**The effective hole mass across crystals of space group P2/m and the search for a desired value**

Calculations with GPAW, using r2SCAN, are performed candidate by candidate in order to find which of 10 crystals of space group P2/m has an effective hole mass of 0.83 mₑ, within 0.08 mₑ.

The minimum direct gap of every candidate is already known from previous calculations. The values are as follows.

| candidate | minimum direct gap (eV) |
|---|---|
| TiSi3O8 | 1.61 |
| Cd4SiSnO8 | 1.33 |
| Y3Sc2InN6 | 0.98 |
| InCdS2Cl | 1.20 |
| ZrHf2GeO8 | 3.19 |
| SiGe3O8 | 3.02 |
| HfCd4SiO8 | 1.83 |
| AlCdS2Cl | 2.09 |
| Y5InN6 | 1.08 |
| GaCdS2Cl | 1.21 |

The choice is guided by earlier results for crystals of space group P2/m, in which the effective hole mass is mostly larger where the minimum direct gap is larger.

Starting with ZrHf2GeO8, one obtains an effective hole mass of 1.92 mₑ. To lower the result, a candidate with a smaller minimum direct gap is needed, and SiGe3O8 (3.02 eV) is calculated next, giving 1.31 mₑ. Being too high, the result points towards a smaller minimum direct gap. The choice falls on AlCdS2Cl (2.09 eV), which gives 0.85 mₑ. The target of 0.83 mₑ is matched to within the tolerance, and the search among the crystals stops here.